The task is to find the biaxial strain in the (001) plane that brings the volume per atom of Ba2SrTi3O9 (Pm) to 12.831 Å³, within 0.020 Å³. Each run uses MACE-MPA-0+D3(BJ) in MACE 0.3.16. Only the settings -2.4, -1.2, 0, +1.2 and +2.4 % are available for this search.

At 0 %, the first calculation gives 12.728 Å³.

The current value is too low. It is known that stretching a crystal usually gives it more volume. This points the search to +1.2 %, and the run there gives 12.842 Å³.

This result is close enough to 12.831 Å³, and the search ends after two runs.